The aim is to find, by calculation with MACE-MPA-0+D3(BJ) in MACE 0.3.16, the pressure for which the lattice parameter c of Li2TaPO6 (P4/m) equals 3.768 Å within 0.002 Å. Calculations are available at 0, 2, 4 and 8 GPa and at no other settings.

The first run, at 0 GPa, gives 3.815 Å. With the current result too high, the next step follows from the fact that pressure usually shortens the lattice parameters. That step is 4 GPa, and its value is 3.790 Å. The linear estimate from the last two runs is about 7.5 GPa, and the nearest available setting, 8 GPa, yields 3.768 Å. The target of 3.768 Å is thereby met within the tolerance, after three runs in all.

For reference, the table below lists every run in the sequence in which it was made.

\begin{tabular}{lr}
\hline
pressure (GPa) & c (Å) \\
\hline
0 & 3.815 \\
4 & 3.790 \\
8 & 3.768 \\
\hline
\end{tabular}